So for Si (diamond), we're looking for the biaxial strain in the (001) plane where the volume per atom comes out at 19.18 Å³, within 0.04 Å³. The runs are LDA, done in SIESTA 5.4.2. Runs are possible at -3, -2, -1 and 0 %. That's the full list.

Start with 0 %. It comes out at 19.89 Å³.

Right now we are too high. Here is the physics: stretching a crystal usually gives it more volume. That points to -2 %. The result is 19.40 Å³.

The straight line through the last two results reaches the target near -2.9 %. So next is -3 %, the closest we have. That gives 19.15 Å³.

So the answer is -3 %, with 19.15 Å³. We needed three runs to get there.

This table collects the runs we just went through, in order.

```
strain (%)  volume per atom (Å³)
0                          19.89
-2                         19.40
-3                         19.15
```